This section reports on a search for the biaxial strain in the (0001) plane at which Al2AsP (P3m1) attains a density of 3.055 g/cm³, with a tolerance of 0.005 g/cm³. All runs use GFN1-xTB in tblite 0.8.0. The available settings are limited to -0.75, 0, +0.75 and +1.5 %, and calculations at intermediate values are not possible.

The initial run was made at 0 % and produced 3.089 g/cm³.

The value obtained so far is too high. Since stretching a crystal usually lowers its density, the next run was made at +0.75 %, which gives 3.057 g/cm³. The tolerance is met, and the search is accordingly closed.